Aim: find the strain along [001] under uniaxial stress at which the band gap of SiSn3O8 (Cmmm) reaches 0.22 eV, within 0.01 eV. Calculations with PW91 in SIESTA answer this. Runs are possible only at 0, +1, +2 and +3 %.

At 0 %, the first run gives 0.42 eV. The value from the first run is too high. That run used an extreme setting, so only one direction is left. We take +1 % next. The result is 0.35 eV.

A linear estimate from the last two runs gives about +2.9 %. The run is made at +3 %, the nearest setting. Result: 0.22 eV. This is close enough. The search stops.